Searching crystals with the cubic perovskite structure for a crystal of given density of states near the Fermi level

Which of 11 crystals with the cubic perovskite structure has a density of states near the Fermi level of 0.43 states/eV per atom, within 0.01 states/eV per atom? The density of states near the Fermi level is computed one candidate at a time with PBE in SIESTA 5.4.2.

Each candidate's volume per atom, from earlier calculations:

```
candidate  volume per atom (Å³)
AlInO3                   10.357
BaSnN3                   16.342
SrNbO3                   13.451
BaNbO3                   14.041
MoPbO3                   13.097
BaFeO3                   12.420
CaCuH3                    9.477
CaFeO3                   10.834
SrFeO3                   11.444
TiInO3                   12.062
LaTiO3                   12.424
```

For crystals with the cubic perovskite structure, previous calculations show volume per atom and density of states near the Fermi level mostly rising together: a larger volume per atom, a higher density of states near the Fermi level. The choice follows from that. I started with CaFeO3. Its density of states near the Fermi level comes out as 0.21 states/eV per atom. As the value fell short of the target, TiInO3, whose volume per atom is larger at 12.062 Å³, was calculated next and gave 0.27 states/eV per atom. Too low. A larger volume per atom should help, so the next candidate is MoPbO3, with a volume per atom of 13.097 Å³. It gives 0.43 states/eV per atom. So this one matches 0.43 states/eV per atom, and the search ends here.